At which biaxial strain in the (110) plane does the maximum zone-centre phonon frequency without LO shift of AuPd3 (Cu3Au type) reach 196.49 cm⁻¹, within 0.80 cm⁻¹? This was determined with PBE calculations in VASP 6.6.1. Runs are restricted to -2, -1, 0, +1 and +2 %.

A value of 186.87 cm⁻¹ is obtained in the first run, at +2 %. The first run was made at one end of the available range, and its result was too low. Only settings on one side of it therefore remain, and the next run uses +1 %, which gives 188.29 cm⁻¹. Moving in the same direction but further, to 0 %, yields 191.41 cm⁻¹. A straight line through the last two runs reaches the target at about -1.6 %. The nearest available setting is -2 %, which gives 202.79 cm⁻¹. A linear estimate from the last two points puts the target near -0.9 %, so the next run is at -1 %, the closest available setting. It yields 196.66 cm⁻¹. The result meets the target of 196.49 cm⁻¹ within the tolerance, which ends the search.